Search for the strain along [001] under uniaxial stress that yields a specified volume per atom in NbW2Si6 (Fmmm)

The aim is to identify the strain along [001] under uniaxial stress for which the volume per atom of NbW2Si6 (Fmmm) equals 13.81 Å³ to within 0.02 Å³. This is addressed by calculations with VASP at the PBEsol level. The set of settings for which runs are possible is limited to -2, -1, 0, +1 and +2 %.

The first calculation, at 0 %, gives 13.71 Å³. Because stretching a crystal usually gives it more volume, and the current value is too low, the search was moved to +1 %. There, 13.81 Å³ was obtained. The target value, 13.81 Å³, is thus reached within the tolerance, and the search was stopped.